We looked for the pressure that brings the minimum direct gap of H2SeC4N (P2_1/c) to 3.72 eV (tolerance 0.01 eV), calculating with HSE06+D3 in VASP. We can carry out calculations at 0, 0.5, 1 and 1.5 GPa, and at no other settings.

Starting at 1.5 GPa, we obtain 3.59 eV.

Starting from an extreme setting gave a value below the target. That leaves only the settings on one side, and 1 GPa comes next, at 3.63 eV.

Linearly, the target should lie near −0.13 GPa. The closest setting available is 0 GPa, and it gives 3.72 eV.

This is close enough to 3.72 eV, and the search ends after three runs.